## Finding the share of Pb replaced by Sr that gives PbS (rock salt) a chosen density

For PbS (rock salt), we search for the share of Pb replaced by Sr that brings the density to 5.8 g/cm³, allowing a deviation of 0.2 g/cm³. All runs use PBEsol in Quantum ESPRESSO 7.5. Only the following settings are available for runs: 0, 25, 50, 75 and 100 %.

At 75 %, the starting point, the result is 4.7 g/cm³.
Too low, but a single point says nothing about the slope. We therefore run at 25 %, which gives 6.7 g/cm³.
Drawing a straight line through the last two results, we expect the target near 48 %. We run at 50 %, the closest setting available, and obtain 5.7 g/cm³.
The value falls within the tolerance, so no further runs are needed. In all, the search took three runs.

For reference, all runs are collected in the following table in the order they were made.

```
share replaced (%)  density (g/cm³)
75                              4.7
25                              6.7
50                              5.7
```